At which pressure does CaSn2PbO6 (P4/mmm) have a minimum direct gap of 5.67 eV? Tolerance 0.08 eV. Runs use GLLB-SC in GPAW. Relaxation was done separately, with PBE. The available settings are 0, 4, 12 and 16 GPa. Nothing in between can be run.

Started at 0 GPa. Result: 4.15 eV.

Too low at the first run, which sat at the edge of the settings. So we can only go one way. The next run uses 12 GPa. Result: 5.32 eV.

By a straight line through the last two points, the target lies at about 15.6 GPa. The run at 16 GPa, the closest setting available, gives 5.65 eV.

This is within the tolerance of the target. The search ends.